This search covers 14 crystals of space group I4/mmm. It looks for a formation energy of −0.422 eV/atom, within 0.090 eV/atom. Each run is a PBEsol calculation in the unnamed plane-wave code for a single candidate.

Input data: the mean nearest-neighbour distance of each candidate, from earlier calculations.

\begin{tabular}{lr}
\hline
candidate & mean nearest-neighbour distance (Å) \\
\hline
Zr2HfN3 & 2.247 \\
ZrTa2Nb2N5 & 2.186 \\
Ta2NbCo2Cu & 2.646 \\
Tl4Bi3Sb & 3.341 \\
TiIn2 & 2.929 \\
ZrTi3N4 & 2.126 \\
Pt3Rh5 & 2.709 \\
Sr2Ti2Bi2OF2 & 2.422 \\
Si2Sn & 2.666 \\
MgPd3 & 2.756 \\
Zr4As4C & 2.504 \\
Zn4Ni & 2.391 \\
V2Pb3O7 & 2.091 \\
Ba3Ga2O6 & 2.147 \\
\hline
\end{tabular}

Guide for the search: earlier results for crystals of space group I4/mmm. In these, the formation energy is mostly higher where the mean nearest-neighbour distance is larger.

The first candidate is TiIn2. Its formation energy comes out as −0.029 eV/atom. Too high. The next pick is MgPd3, whose mean nearest-neighbour distance is smaller, at 2.756 Å. It gives −0.450 eV/atom. This crystal is the one sought. The search ends after two runs.